We search for the strain along [100] under uniaxial stress that brings the volume per atom of AlB2PN2 (I-4m2) to 8.98 Å³ within 0.01 Å³, using LDA in VASP 6.6.1. The setup permits calculations at -3.6, -2.4, -1.2 and 0 % and at no other settings.

Starting at 0 %, the result is 9.14 Å³.

The current result is too high, and stretching a crystal usually gives it more volume. The search therefore tries -2.4 % next and obtains 8.99 Å³. The result lies within the tolerance, which ends the search after two runs.